## Finding a crystal with a chosen minimum direct gap among crystals that contain lutetium

Among 10 crystals that contain lutetium, we search for one with a minimum direct gap of 1.751 eV within 0.070 eV, calculating each candidate separately with PBE in Quantum ESPRESSO 7.5. Earlier calculations give the following values of formation energy for the candidates.

\begin{tabular}{lr}
\hline
candidate & formation energy (eV/atom) \\
\hline
Lu2Al3N5 (Immm) & -1.269 \\
LuYAl2O6 (Pmma) & -3.285 \\
LuScSi2O7 (C2) & -3.204 \\
LuNbO4 (P2\_1) & -3.121 \\
LuScAlGaO6 (Cm) & -2.893 \\
LaLuNb2O8 (C2) & -3.139 \\
K2LuAgCl6 (Fm-3m) & -1.827 \\
LuYTa2O8 (C2) & -3.265 \\
Lu3GaO6 (Cm) & -3.094 \\
LuClO (P4/nmm) & -3.109 \\
\hline
\end{tabular}

The next candidate was chosen using a trend from earlier results for crystals that contain lutetium: a higher formation energy mostly goes with a smaller minimum direct gap. Starting with LuYAl2O6, the calculated minimum direct gap is 4.556 eV. Since the value is too high, the next candidate is K2LuAgCl6, with a higher formation energy of −1.827 eV/atom. Its result is 3.884 eV. The result is above the target, so we choose a crystal with a higher formation energy, namely Lu2Al3N5 (−1.269 eV/atom). It gives 1.751 eV. This crystal meets the target within the tolerance, which ended the search after three runs.